# Which of the crystals of four elements reaches the wanted Young's modulus

We searched 14 crystals of four elements for one with a Young's modulus of 252 GPa, to within 10 GPa. Candidates were calculated one after the other with PET-OMAD-S in UPET 0.3.1.

From earlier calculations, the mean nearest-neighbour distance of each candidate is known. We list these values here.

```
candidate,structure,mean nearest-neighbour distance (Å)
Sc3AlInN5,R3m,2.20
AlGaSbAs,C2/m,2.71
GaIn5As3P3,Cm,2.52
AlGa3Ag4S8,C2,2.33
Mg2Cd2Se3S,Cm,2.53
AlIn3Sb2N2,Pmm2,2.27
MgCd5Te3Se3,P3m1,2.69
NaLiLa2Se4,P4/mmm,2.93
Zn2Cd4Se3S3,Pm,2.46
HfTi4CN4,R3m,2.13
Ca2Mg3CdSb4,Cm,2.91
Y2Al3Ga3N8,Pm,1.93
Si4Ge6SnPb,Pm,2.43
Sc2AlIn2N5,R3m,2.21
```

In earlier results for crystals of four elements, the mean nearest-neighbour distance and the Young's modulus mostly move in opposite directions, so that a larger mean nearest-neighbour distance goes with a lower Young's modulus. We use this to pick candidates.

We started with NaLiLa2Se4, which gives 51 GPa. Since the result is too low, we moved to a smaller mean nearest-neighbour distance and calculated Zn2Cd4Se3S3 (2.46 Å), obtaining 52 GPa. The value lies below the target. A crystal with a smaller mean nearest-neighbour distance is therefore next: Y2Al3Ga3N8, whose mean nearest-neighbour distance is 1.93 Å. It gives 254 GPa. This crystal therefore meets the requirement, and no further candidates need to be calculated.